The target is a density of 5.40 g/cm³, with a tolerance of 0.40 g/cm³, and the candidates are 11 crystals of the NiAs type. Their density is calculated individually with PBE in VASP.

The mean atomic mass of each candidate is already known and is listed in the following table.

| candidate | mean atomic mass (u) |
|---|---|
| ZrB | 51.02 |
| TiTe | 87.73 |
| BP | 20.89 |
| GaMo | 82.84 |
| CuW | 123.69 |
| BN | 12.41 |
| MnSb | 88.35 |
| CaBe | 24.55 |
| GaAs | 72.32 |
| TiOs | 119.05 |
| BAs | 42.87 |

For crystals of the NiAs type, previous calculations indicate that the density is mostly higher where the mean atomic mass is higher. The candidates are selected on this basis.

1. The first candidate is TiOs, whose density comes out as 12.98 g/cm³.
2. This is too high, so a crystal with a lower mean atomic mass is taken next: BAs, with a mean atomic mass of 42.87 u. It gives 5.65 g/cm³.

The crystal sought has thereby been found, after two runs in total.